# Looking for a target minimum direct gap among crystals of space group I-4m2 that contain carbon

Here's the question. We have 8 crystals of space group I-4m2 that contain carbon. Which one has a minimum direct gap of 1.597 eV, within 0.020 eV? We calculate the minimum direct gap with PBE in Quantum ESPRESSO, one candidate at a time. The table lists the mean atomic mass for each candidate. We have those numbers already.

| candidate | mean atomic mass (u) |
|---|---|
| Si2C3 | 18.4 |
| Si6PbC7 | 32.8 |
| Si6GeC7 | 23.2 |
| Si6SnC7 | 26.5 |
| TiSi4C5 | 22.0 |
| Si4SnC5 | 29.1 |
| Si4GeC5 | 24.5 |
| CO2 | 14.7 |

In crystals of space group I-4m2 that contain carbon, earlier results link the two the other way round. A higher mean atomic mass mostly means a smaller minimum direct gap. We let that steer the choice. First candidate: CO2. Result: 8.004 eV. That's above the target. We go for a higher mean atomic mass: Si4SnC5, with 29.1 u. Result: 1.239 eV. Linear estimate: a mean atomic mass of about 28.3 u. Closest remaining: Si6SnC7, at 26.5 u. Value: 1.111 eV. The rule of thumb didn't hold for Si6SnC7. Its result is further from the target. The mean atomic mass alone doesn't decide it. We carry on. With the result below the target, we turn to a lower mean atomic mass. The candidate Si4GeC5 has a mean atomic mass of 24.5 u and gives 1.594 eV. Good. This is the crystal we wanted.